Selecting from crystals that contain ruthenium by density

The question is which of 9 crystals that contain ruthenium has a density of 7.8 g/cm³ within 0.2 g/cm³. To answer it, we calculate the density with LDA in VASP 6.6.1, taking the candidates one by one. For each candidate the mean atomic mass is already known, as the following table shows.

\begin{tabular}{lrr}
\hline
candidate & structure & mean atomic mass (u) \\
\hline
Nb2Ru & Fmmm & 95.63 \\
RuB2 & Pmmn & 40.90 \\
ZrRu & CsCl type & 96.15 \\
TaRu & CsCl type & 141.01 \\
TaRu & Cmmm & 141.01 \\
LaRu2 & cubic Laves & 113.68 \\
HfRu & CsCl type & 139.78 \\
NbRu3 & Cu3Au type & 99.03 \\
Ta3Ru & Fm-3m & 160.98 \\
\hline
\end{tabular}

For crystals that contain ruthenium, earlier results suggest that the mean atomic mass and the density tend to rise together: a higher mean atomic mass mostly comes with a higher density. This helps us choose among the candidates.

The first candidate is TaRu (CsCl type), and the calculation gives a density of 15.4 g/cm³. This is too high, so a crystal with a lower mean atomic mass is chosen next: RuB2, with a mean atomic mass of 40.90 u. It gives 7.8 g/cm³. That falls within the tolerance, so the search ends here with this crystal after two runs.